## Finding the biaxial strain in the (110) plane that gives HfTiO4 (P-42_1m) a chosen minimum direct gap

Which biaxial strain in the (110) plane gives HfTiO4 (P-42_1m) a minimum direct gap of 2.45 eV, within 0.01 eV? We find out by calculation with PBE in VASP. Only the settings -2.4, -1.6, -0.8 and 0 % are open to us.

The first run, at -1.6 %, gives 2.48 eV. This value is too high. One run does not show which way to go. So a second run is made at 0 %, and it gives 2.42 eV.

The last two runs define a straight line. That line hits the target at roughly -0.80 %. The run at -0.8 %, the nearest setting, gives 2.45 eV. That result is close enough to the target of 2.45 eV. The search stops here.

Here is the full list of runs, in the order in which they were made.

```
strain (%)  minimum direct gap (eV)
-1.6                           2.48
0                              2.42
-0.8                           2.45
```